Band gap screening across crystals that contain yttrium

Target: band gap equal to 2.08 eV within 0.10 eV, among 11 crystals that contain yttrium. Method PBE, code SIESTA 5.4.2, one candidate per run.

Earlier calculations give the following formation energies for the candidates:

```
candidate	structure	formation energy (eV/atom)
LuYO3	P6_3/mmc	-3.56
Y2NbBiO7	Imma	-2.78
Ba2YNi4O8	Cmmm	-1.80
YTe	NiAs type	-1.37
Y5Al3O12	P-1	-3.37
Ba2YCu4O8	Cmmm	-1.70
Ba2YTaO6	Fm-3m	-3.32
YNbO4	I4_1/a	-3.24
YNi4Cu	Cmmm	-0.29
YInSiGeO7	P1	-2.42
LaY3Al8	I-42d	-0.52
```

In crystals that contain yttrium, the formation energy and band gap have mostly moved in opposite directions in earlier results: a higher formation energy, a smaller band gap. That is used to pick the next candidate.

The first run, for Ba2YCu4O8, gives 0.00 eV.

Too low. Moving to a lower formation energy, I ran Y2NbBiO7 (formation energy -2.78 eV/atom) and got 2.12 eV.

That is close enough to 2.08 eV to be within the tolerance, so this crystal is the one sought.